# Finding the pressure at which YAlO3 (R32) reaches a target mean nearest-neighbour distance

For YAlO3 (R32), I determine with PBEsol calculations in the unnamed plane-wave code the pressure at which the mean nearest-neighbour distance comes to 1.9855 Å within 0.0010 Å. For this question I was limited to 0, 2, 4, 6 and 8 GPa.

The initial run at 0 GPa gives a value of 2.0069 Å. At this point my result was too high. It is known that pressure usually brings the atoms closer together, so the next setting I chose was 4 GPa, and it yielded 1.9918 Å.

Following a straight line through the last two runs, the target should lie near 5.7 GPa. The nearest available setting, 6 GPa, gives 1.9848 Å. This matches the target of 1.9855 Å within the tolerance, so I stopped the search after three runs.

The following table collects these runs in the order I made them.

| pressure (GPa) | mean nearest-neighbour distance (Å) |
|---|---|
| 0 | 2.0069 |
| 4 | 1.9918 |
| 6 | 1.9848 |